For K3NaTe2O6 (P-3), the biaxial strain in the (0001) plane is varied until the mean nearest-neighbour distance equals 2.129 Å within 0.001 Å. Each run uses PBEsol in VASP. The available settings are restricted to -3.6, -2.4, -1.2 and 0 %.

Run 1 is made at −3.6 %. Result: 2.119 Å.

So far the result is too low. It is known that stretching a crystal usually moves its atoms apart. The next setting is therefore −1.2 %, and it yields 2.138 Å.

A straight line through the last two runs reaches the target at about −2.3 %. The nearest available setting is −2.4 %, which gives 2.128 Å.

With this result inside the tolerance of the target, the search is complete.